The search determines the biaxial strain in the (001) plane at which the energy above the undeformed crystal of CuO2 (Fd-3m) reaches 0.84 meV/atom to within 0.10 meV/atom, using PBE calculations in VASP 6.6.1. The runs are restricted to -2, -1, +1 and +2 %.

The search starts at +1 %, with 0.04 meV/atom. As the value is too low and the trend unknown, a second run at −1 % yields −0.95 meV/atom. That step moved away from the target, so the search turns to +2 %, with 0.86 meV/atom. As this lies within the tolerance, no further runs are needed. The search took three runs.

The runs are tabulated below in order of execution.

| strain (%) | energy above the undeformed crystal (meV/atom) |
|---|---|
| 1 | 0.04 |
| −1 | −0.95 |
| 2 | 0.86 |